Biaxial strain in the (010) plane needed for a chosen minimum direct gap in Si3Ge3N8 (Cc)

Goal: find the biaxial strain in the (010) plane that gives Si3Ge3N8 (Cc) a minimum direct gap of 3.34 eV, to within 0.02 eV. Each run is an r2SCAN+D3(BJ)-ATM calculation in the unnamed code. The relaxed structures come from PBE. The search is limited to 0, +1, +2 and +3 %. Runs at other settings are not possible.

The first run, at 0 %, gives 3.70 eV. The first run used an end setting and gave a value that was too high. Only settings on one side remain. The next is +1 %, which gives 3.61 eV. Right direction, but too short. We continue to +3 % and get 3.35 eV. The result meets the tolerance. We stop here.